## Pressure required for a target lattice parameter b in KHf2BiO6 (Amm2)

The pressure at which KHf2BiO6 (Amm2) has a lattice parameter b of 5.70 Å (tolerance 0.01 Å) is determined from a series of r2SCAN calculations with VASP. Calculations are available only at 0, 5, 10 and 15 GPa.

Starting at 0 GPa, the value obtained is 5.76 Å.

It is known that pressure usually shortens the lattice parameters. As the value so far is too high, the search continued with 5 GPa. The result was 5.71 Å.

This is within the tolerance of the target, and the search ends.